## Selection of crystals of space group P4mm with a given Young's modulus

Which of 9 crystals of space group P4mm has a Young's modulus of 33.3 GPa, within 7.0 GPa? The Young's modulus is calculated with SevenNet-0+D3(BJ) in SevenNet 0.13.0, one candidate at a time.

Earlier calculations give the formation energy for every candidate, as shown in the following table.

| candidate | formation energy (eV/atom) |
|---|---|
| SrZrI2O2 | -2.582 |
| BaTaNO2 | -2.450 |
| MgSn5O6 | -1.535 |
| MgPbO2 | -1.695 |
| CaZrI2O2 | -2.610 |
| LaBiI2O2 | -2.118 |
| BaZrI2O2 | -2.503 |
| SrTaNO2 | -2.476 |
| ZrPbI2O2 | -1.920 |

Since earlier results for crystals of space group P4mm mostly pair a higher formation energy with a lower Young's modulus, the candidates are chosen accordingly. A first calculation for BaZrI2O2 gives 49.3 GPa. Above the target, the search moves to a higher formation energy and takes SrTaNO2 (-2.476 eV/atom). This gives 238.7 GPa. SrTaNO2 does not follow the expected trend: its result moved away from the target. Other factors besides the formation energy matter, and further candidates are calculated. Being above the target, this calls for a higher formation energy. MgSn5O6, at -1.535 eV/atom, gives 30.7 GPa. With a result inside the tolerance, this is the crystal sought, found after three runs.